## Selection by density among crystals of two elements

Calculations with PBEsol+D3(BJ)+ATM in GPAW 26.7.0 are used to identify, among 12 crystals of two elements, a crystal with a density of 13.1 g/cm³, within 0.3 g/cm³. Candidates are taken one at a time. Known values of the mean atomic mass for all candidates are given in the table.

| candidate | structure | mean atomic mass (u) |
|---|---|---|
| ZrS | rock salt | 62 |
| TiB2 | P6/mmm | 23 |
| PtSe2 | CdI2 type | 118 |
| AlPt | CsCl type | 111 |
| Cu3Ge | P-6m2 | 66 |
| TiW | Cmmm | 116 |
| TiAg | P4/nmm | 78 |
| NbB2 | P6/mmm | 38 |
| Ta3Ru | Fm-3m | 161 |
| Ti3Pt | Pm-3n | 85 |
| AlNi | P4/mmm | 43 |
| PtS2 | CdI2 type | 86 |

In selecting candidates, use was made of the observation that crystals of two elements with a higher mean atomic mass mostly have a higher density, according to earlier results.

1. Starting with NbB2, the calculated value is 7.1 g/cm³.
2. Since the result is too low, AlPt is chosen next for its higher mean atomic mass of 111 u. Its calculated value is 13.1 g/cm³.

Its value lies within the tolerance, and it is thus the crystal sought.